## Screening crystals that contain gallium for a target effective electron mass

The question is which of 11 crystals that contain gallium has an effective electron mass of 0.331 mₑ, within 0.009 mₑ. I calculate the effective electron mass with PBEsol in VASP, one candidate at a time. The candidates and their band gaps, taken from earlier calculations, are listed below.

```
candidate,structure,band gap (eV)
NaGaSi2O6,C2/c,4.377
GaBSeO2,Ima2,0.854
Y2ScGaN4,P-42m,0.510
LuGaO3,R-3c,3.755
La2AlGaO6,P4/mcc,3.409
HfGa4Si2GeO14,Cm,2.879
YAl2GaN4,I4/mmm,1.702
Y6Sc4GaInN12,C2/m,0.368
ScAlGa4In2Se12,P1,0.611
Al3GaInAs2P3,Pm,0.933
Al2Ga3InP6,Cm,1.291
```

I picked the candidate using earlier results for crystals that contain gallium, where the effective electron mass is mostly larger when the band gap is larger.

First run: Al2Ga3InP6, giving 0.210 mₑ.

Below the target, so next comes La2AlGaO6, whose band gap is larger at 3.409 eV. It gives 0.597 mₑ.

A straight line through the last two results puts the target at a band gap of about 1.953 eV. Of the remaining candidates, YAl2GaN4 comes nearest (1.702 eV), and it gives 0.218 mₑ.

Since the result is below the target, I picked a crystal with a larger band gap: HfGa4Si2GeO14, at 2.879 eV. It gives 0.362 mₑ.

Result: no match. Based on the results so far and the search rule, the crystal I am looking for should have a band gap between 1.702 eV and 2.879 eV, but none of the untried candidates falls in that range. The closest was HfGa4Si2GeO14, at 0.362 mₑ. Total effort: four runs.